It was to be found at which share of In replaced by Al the mean nearest-neighbour distance of In4SbAsP2 (Pmm2) comes to 2.51 Å, within 0.01 Å. For this, calculations were run with PBE in VASP 6.6.1. Calculations are restricted to the settings 0, 25, 50, 75 and 100 %, and no others can be run.

First, a run at 25 % was made, giving 2.55 Å. Too high a value was obtained, and one run does not show which way to go. A second run at 0 % gave 2.65 Å. The direction was wrong, so the search turned to the other side, to 75 %, which gave 2.48 Å. The results at 25 % and 75 % lie on either side of the target. A run at 50 %, in between, gave 2.51 Å. This lies within the tolerance, and the search was stopped after four runs.